At which biaxial strain in the (100) plane does the minimum direct gap of AlGa2InP4 (Amm2) reach 1.72 eV, within 0.01 eV? Calculations with r2SCAN in GPAW 26.7.0 answer this. Relaxation of the structures had been done with PBEsol ahead of these runs. At settings other than -3, -2, -1 and 0 %, no runs can be done.

At 0 %, the first run gives 1.75 eV.
Too high: that was the outcome of the first run, made at the end of the available range. With the search now confined to one side, -2 % is tried next and gives 1.51 eV.
Since -2 % and 0 % bracket the target, -1 % is tried next and yields 1.72 eV.
This falls within the tolerance, so the search for 1.72 eV ends with three runs.